## Control of the mean nearest-neighbour distance of Si3Ge (C2/m) by strain along [100] under uniaxial stress

Using LAMMPS with Tersoff, we search for the strain along [100] under uniaxial stress that brings the mean nearest-neighbour distance of Si3Ge (C2/m) to 2.369 Å within 0.001 Å. The accessible settings are restricted to -1.5, -0.75, 0, +0.75 and +1.5 %.

We begin at +1.5 % and obtain 2.371 Å. The value is too high. Since stretching a crystal usually moves its atoms apart, the next setting is +0.75 %, which gives 2.368 Å. This is within tolerance of the target, and no further runs are needed.